I wanted to find the pressure at which HfSnS4 (Cmmm) has a lattice parameter c of 3.7614 Å, give or take 0.0010 Å, and used PBE in VASP 6.6.1 to get there. My runs are limited to 0, 0.5, 1 and 1.5 GPa, with nothing in between.

My first run was at 0 GPa, which gives 3.7633 Å. At this point the value is too high. Since pressure usually shortens the lattice parameters, I moved to 1 GPa, which gave 3.7530 Å. The target falls between 0 GPa and 1 GPa. At 0.5 GPa, between them, I get 3.7582 Å. Between the neighbouring settings 0 GPa and 0.5 GPa, the result crosses 3.7614 Å, yet both miss the tolerance. The best I have is 0 GPa, at 3.7633 Å. If you draw a straight line between the two, it reaches 3.7614 Å at about 0.19 GPa.